**Finding the biaxial strain in the (0001) plane that gives Ti7V (P-6m2) the density we want**

Suppose we want the density of Ti7V (P-6m2) to be 4.69 g/cm³, give or take 0.01 g/cm³. What biaxial strain in the (0001) plane is needed? Calculations with MEAM, using LAMMPS 22 Jul 2025, will tell us. Each calculation has to use one of the settings listed here: -1, 0, +1 and +2 %.

A first run at +2 % returns 4.58 g/cm³. At the moment the value is too low. It helps to recall that stretching a crystal usually lowers its density. Following this, we choose 0 %, and the result is 4.69 g/cm³. The result is close enough to the target value of 4.69 g/cm³, so no further runs are needed.